Question: which strain along [1-100] under uniaxial stress gives Al3SbAs2 (P3m1) a transverse strain of −0.337 %, within 0.040 %? It is answered by runs with SevenNet-l3i5 in SevenNet 0.13.0. Results can be obtained for -1.5, -0.75, +0.75 and +1.5 %, and for no other settings.

Starting at −0.75 %, the result is 0.210 %. So far the result is too high, and a crystal that is stretched in one direction usually shrinks across it. This points to +1.5 % as the next setting. It gives −0.418 %.

Between −0.75 % and +1.5 % the result crosses the target, so the next run is at +0.75 %. It gives −0.211 %. The target of −0.337 % lies between the results for +0.75 % and +1.5 %, which are neighbouring settings, but neither result is within the tolerance. The closest is +1.5 %, with −0.418 %. A straight line between the two results reaches the target at about +1.21 %.